This search fixes the pressure for which CuRh (Cmmm) reaches a lattice parameter c of 4.326 Å, give or take 0.009 Å. Calculations: PBE, VASP. We can run the calculations only at 0, 3, 6 and 12 GPa.

We begin with 0 GPa, which yields 4.405 Å. So far the value is too high, and pressure usually shortens the lattice parameters. This points to 6 GPa as the next setting. It gives 4.351 Å. We continue in the same direction, to 12 GPa, since the last step falls short. Result: 4.306 Å. The available settings offer no match. 6 GPa and 12 GPa are neighbours whose results enclose 4.326 Å, and both miss it by more than the tolerance. The nearest is 12 GPa, which gives 4.306 Å, and a straight line between the results crosses the target near 9.3 GPa.